The energy above the undeformed crystal of GaSb (zinc blende) depends on the biaxial strain in the plane normal to [111]. Using r2SCAN in the unnamed code, we search for the setting that brings it to 6.7 meV/atom, within 0.7 meV/atom. Runs are available at -2.5, -2.08, -1.67, -1.25, -0.83 and −0.42 % and at no other settings.

The first run, at −0.42 %, gives 0.4 meV/atom.

The value obtained so far is too low. Since the energy rises as the crystal is deformed further, the next run uses −1.25 %, which gives 3.7 meV/atom.

The value moved toward the target without reaching it. Continuing in the same direction, −1.67 % gives 6.6 meV/atom.

This agrees with the target of 6.7 meV/atom within the tolerance, which concludes the search after three runs.